# On the biaxial strain in the (010) plane required for a given band gap of LiNbO3 (C2/m)

The task is to find the biaxial strain in the (010) plane at which the band gap of LiNbO3 (C2/m) reaches 3.471 eV, within 0.004 eV. This is answered by calculations with LDA in SIESTA. The structures entering these calculations were taken from an earlier relaxation with PBE. Calculations can be carried out only at the following settings: -2.25, -1.5, -0.75 and 0 %.

The search begins at 0 %, where the result is 3.515 eV. The first run, at the extreme setting, gave a value that was too high, which leaves only one direction open. The run at −1.5 % comes next and yields 3.473 eV. This is within the tolerance, and the search ends here.